Biaxial strain in the (110) plane and the volume per atom of In2AsP (P-4m2)

We search for the biaxial strain in the (110) plane that brings the volume per atom of In2AsP (P-4m2) to 27.57 Å³ within 0.03 Å³, using GFN1-xTB in tblite. We can run calculations only at -1, 0, +1 and +2 %.

At +1 %, the first run yields 27.42 Å³. The current result is too low, and stretching a crystal usually gives it more volume. The search therefore tries +2 % next and obtains 27.58 Å³. That result meets the tolerance, and the search ends after two runs.